### Which of the chlorine-doped crystals has the change in volume per atom we want

Here is how I searched the 10 chlorine-doped crystals for one with a change in volume per atom of 3.8 %, to within 0.1 %. Each change in volume per atom was calculated separately with MACE-MPA-0 in MACE. For each candidate, the distance to the site's neighbours is known from earlier calculations. Here they are:

| candidate | crystal structure | defect | mean distance to neighbours (Å) |
|---|---|---|---|
| Al2O3 | R-3c | Cl-doped, cell of 40 atoms | 2.214 |
| Zr4HfN5 | I4/m | Cl-doped, cell of 40 atoms | 2.527 |
| Sr2ZrTiO6 | I4/m | Cl-doped, cell of 40 atoms | 2.424 |
| KYS2 | R-3m | Cl-doped, cell of 52 atoms | 2.949 |
| ZrHf7CN7 | Cm | Cl-doped, cell of 32 atoms | 2.464 |
| ZrSO | P2_13 | Cl-doped, cell of 24 atoms | 2.927 |
| NbAlO4 | Pbcn | Cl-doped, cell of 48 atoms | 2.403 |
| Cd3SeS2 | P3m1 | Cl-doped, cell of 24 atoms | 2.831 |
| Al2S3 | R-3c | Cl-doped, cell of 30 atoms | 2.628 |
| NaLaSeO | R3m | Cl-doped, cell of 52 atoms | 2.937 |

Among chlorine-doped crystals, a larger distance to the site's neighbours has mostly gone with a smaller change in volume per atom in earlier results, which helped decide which candidate to try.

My first choice was Cl-doped NaLaSeO, and its change in volume per atom turned out to be -0.8 %. That is too low, so next I took a crystal with a smaller distance to the site's neighbours: Cl-doped Al2O3, whose distance to the site's neighbours is 2.214 Å. It gave 3.8 %. This is therefore the crystal the search was meant to find, reached after two runs.